Problem: find the biaxial strain in the (100) plane for which the mean nearest-neighbour distance of Ca3Zr3Sn2C2 (P-4m2) equals 2.491 Å within a tolerance of 0.001 Å. Calculations use PBEsol in GPAW. Consider only -1, -0.5, 0, +0.5 and +1 %, since runs at any other setting are not possible here.

At 0 %, the calculation yields 2.498 Å. The current result is too high. It is known that stretching a crystal usually moves its atoms apart. The search therefore moves to -1 %, which gives 2.483 Å. A linear estimate based on the last two runs gives about -0.47 %. At -0.5 %, the nearest available setting, the result is 2.491 Å. This meets the target of 2.491 Å within the tolerance. The search ends after three runs.

The runs described above are listed below in the order in which they were made.

```
strain (%)	mean nearest-neighbour distance (Å)
0	2.498
-1	2.483
-0.5	2.491
```